## Searching among crystals that contain indium for a prescribed band gap

This section follows a search among 9 crystals that contain indium for a band gap of 1.43 eV, within 0.06 eV, in which the candidates are calculated one at a time with RPBE in GPAW 26.7.0. As a starting point, the following table lists the volume per atom for each candidate, as known from earlier calculations.

| candidate | structure | volume per atom (Å³) |
|---|---|---|
| AlInP2 | P3m1 | 24.03 |
| In2SbAs | P-4m2 | 33.81 |
| In2SbP | P3m1 | 32.02 |
| LaIn3 | Cu3Au type | 28.35 |
| AlInAsP | P3m1 | 25.52 |
| GaInSb2 | P3m1 | 34.26 |
| Al2InSbAs2 | I-4m2 | 28.26 |
| AlIn3O6 | R3 | 12.23 |
| In2CdSe4 | I-42m | 31.79 |

Earlier results for crystals that contain indium show that those with a larger volume per atom mostly have a smaller band gap. This guides the choice among the candidates.

The search starts with AlInAsP, and the result is 1.03 eV. The value is below the target, and the next candidate is therefore AlInP2, whose volume per atom of 24.03 Å³ is smaller. Its result is 1.45 eV. This meets the target 1.43 eV within the tolerance, and the search among the crystals concludes after two runs.